At which biaxial strain in the (001) plane does YNiSb (half-Heusler) attain an in-plane stress of 3.2 GPa, to within 0.3 GPa? This was determined from PET-MAD-S 1.6 calculations performed with UPET. Calculations are available only at the following settings: -1.6, -0.8, +0.8 and +1.6 %.

The first setting, -0.8 %, gives a value of -1.7 GPa.

Because more stretching needs more tensile stress, a value that is too low indicates on which side the target lies. The next run was therefore made at +0.8 % and yielded 1.6 GPa.

Drawing a straight line through the two most recent runs gives an estimate of about +1.58 %. The nearest setting available is +1.6 %, which yields 3.1 GPa.

With the target of 3.2 GPa reproduced within the tolerance, the search is complete.